Finding the biaxial strain in the (010) plane that gives TaWMo2Se8 (Pmm2) a chosen volume per atom

The question here is at which biaxial strain in the (010) plane the volume per atom of TaWMo2Se8 (Pmm2) reaches 20.854 Å³, to within 0.040 Å³. We answer it with PBE+D3(BJ) calculations in VASP. Any answer must be taken from the settings that can actually be run, which are 0, +0.75, +1.5 and +2.25 %.

We start at 0 %, which gives 20.092 Å³. The value so far is too low. Since stretching a crystal usually gives it more volume, the next run moves to +0.75 %, which gives 20.339 Å³. On a straight line through the two most recent points, the target would be met at about +2.31 %. The closest available setting, +2.25 %, gives 20.841 Å³. This meets the target of 20.854 Å³ within the tolerance, so no further runs are needed.